### Which of the films with (010) faces has the wanted electron affinity

I want to find, among 8 films with (010) faces, one with an electron affinity of 4.07 eV within 0.05 eV. Each candidate is calculated separately with PBEsol in SIESTA. All structures were first relaxed with LDA, and I used them as they were. Earlier calculations give the band gap of each candidate, as listed below.

| candidate | crystal structure | film | band gap (eV) |
|---|---|---|---|
| MgZn2S3(010) | Cc | 11.5 Å | 3.0 |
| Ge5Te4S(010) | Cm | 8.1 Å | 0.6 |
| Sc2GeTe3Se(010) | Imm2 | 8.6 Å | 0.2 |
| LaYSc2O6(010) | Cm | 3.4 Å | 3.1 |
| AlGa4As5(010) | Cm | 8.0 Å | 1.0 |
| YTaO4(010) | P2/c | 5.4 Å | 4.7 |
| Si2GeN4(010) | P2_1/m | 5.9 Å | 1.6 |
| Pb2SeS(010) | C2/m | 4.2 Å | 1.6 |

Among films with (010) faces, a larger band gap has mostly gone with a smaller electron affinity in earlier results, and this guides my choice.

The first candidate is LaYSc2O6(010). Its electron affinity is 1.86 eV. To bring the value up I need a smaller band gap, so I calculate Sc2GeTe3Se(010) (0.2 eV) and find 4.07 eV. The result is within the tolerance, so this is the crystal I wanted.